# Searching among crystals of space group C2/m for a target net spin moment per atom

Among 11 crystals of space group C2/m, the aim is to find one with a net spin moment per atom of 0.4 μB, within 0.1 μB, calculating one candidate at a time with PBE in the unnamed code. Listed in the following table is the mean nearest-neighbour distance of each candidate, as obtained in earlier calculations.

```
candidate,mean nearest-neighbour distance (Å)
KHf2TiO6,2.07
MnCr2AuO4,1.99
CaMn5S6,2.57
Nb2VWO8,1.99
La4CoPdO8,2.15
FeNiPd2O4,1.94
Ni12Pd2Pt,2.49
K2MgFeF6,2.19
CoPd,2.54
Fe3CoNi2,2.50
GdGa3O6,1.92
```

Earlier results for crystals of space group C2/m show that those with a larger mean nearest-neighbour distance mostly have a larger net spin moment per atom. This guides the choice among the candidates. Starting with KHf2TiO6, the calculation gives 0.1 μB. Too low a result points to a larger mean nearest-neighbour distance, and K2MgFeF6, at 2.19 Å, is calculated next, yielding 0.4 μB. This crystal is therefore the one that was sought.